**Tuning the effective electron mass of WO3 (P2_1/c) by biaxial strain in the (100) plane**

At what biaxial strain in the (100) plane would the effective electron mass of WO3 (P2_1/c) reach 0.673 mₑ, within 0.002 mₑ? Calculations with r2SCAN+rVV10 in VASP were used to find out. The calculations started from structures that had already been relaxed with PBEsol. Only a fixed set of settings was available for the simulations: -3, 0, +1.5 and +3 %.

The initial run was made at 0 % and gave 0.667 mₑ.

Since the result fell short and a single run said nothing about the direction, -3 % was tried next. It gave 0.673 mₑ.

This result fell within the tolerance, so no further runs were needed. In all, the search took two runs.